This section seeks the pressure that brings the density of Ni2SbAs (P-6m2) to 8.803 g/cm³, within 0.020 g/cm³. The calculations are done with PBEsol in the unnamed plane-wave code. Only the settings 0, 2, 4, 6 and 8 GPa were available for the runs.

A first run is made at 0 GPa and gives 8.473 g/cm³. It is known that pressure raises the density. With the present value too low, the next run therefore uses 2 GPa, which yields 8.590 g/cm³. According to a linear estimate from the last two runs, the target lies near 5.6 GPa. The closest available setting, 6 GPa, gives 8.808 g/cm³. Since this result is close enough to the target of 8.803 g/cm³, the search ends.